Target: a density of 12.89 g/cm³ ± 0.20 g/cm³, among 11 crystals with the Heusler structure that contain iridium. Each density is calculated individually with r2SCAN in VASP. The candidates and their known mean atomic masses are listed here.

```
candidate  mean atomic mass (u)
LiGa2Ir                      85
Ti2NiIr                      87
LiIn2Ir                     107
Ta2NbIr                     162
Y2NiIr                      107
LiIr2Sn                     128
NbCo2Ir                     101
MgAlIr2                     109
Al2PtIr                     110
Dy2NiIr                     144
Lu2NiIr                     150
```

For crystals with the Heusler structure that contain iridium, earlier results link a higher mean atomic mass to a higher density in most cases. This trend guides which candidate is tried next. For LiGa2Ir, the first candidate, the calculated density is 10.26 g/cm³. That is too low, so a crystal with a higher mean atomic mass comes next: Al2PtIr, with a mean atomic mass of 110 u. It gives 13.13 g/cm³. Since the value is too high, we choose LiIn2Ir, whose mean atomic mass is lower at 107 u. The result is 10.44 g/cm³. The result is below the target. We move to a higher mean atomic mass and try MgAlIr2 (109 u), which gives 13.01 g/cm³. The search ends with MgAlIr2, at 13.01 g/cm³ against a target of 12.89 g/cm³, after four runs.